Search among crystals that contain aluminium for a wanted shear modulus

The task was to find which of 11 crystals that contain aluminium had a shear modulus of 31 GPa, within 4 GPa. The shear modulus was calculated with PET-OMAD-S in UPET for one candidate at a time. Earlier calculations had given the formation energy for every candidate. The values were as follows.

| candidate | structure | formation energy (eV/atom) |
|---|---|---|
| Al8Ru3Os | Immm | -0.620 |
| AlIn3Sb2N2 | Pmm2 | 0.050 |
| AlSn2N | P6_3/mmc | 0.323 |
| Al2CdTe2Se2 | P1 | -0.542 |
| TiAl6Mo | C2/m | -0.352 |
| Al3AsP2 | Imm2 | -0.521 |
| MgAlSi | P4/nmm | -0.025 |
| La6MgAl | P4/mmm | -0.191 |
| AlGa3SbAs3 | P3m1 | -0.262 |
| Al2Cu5Rh | R-3m | -0.243 |
| TiAlWC | P6_3mc | -0.514 |

Earlier results for crystals that contain aluminium showed that those with a higher formation energy mostly had a lower shear modulus, and this guided the choice of candidates.

First, La6MgAl was calculated, giving a shear modulus of 13 GPa. Because the last result was too low, TiAl6Mo, with a lower formation energy of -0.352 eV/atom, was calculated next and gave 80 GPa. A linear estimate based on the last two results gave a formation energy of about -0.234 eV/atom. Al2Cu5Rh, with -0.243 eV/atom, came nearest of the candidates left and gave 33 GPa. This crystal met the requirement, and no further candidates were checked.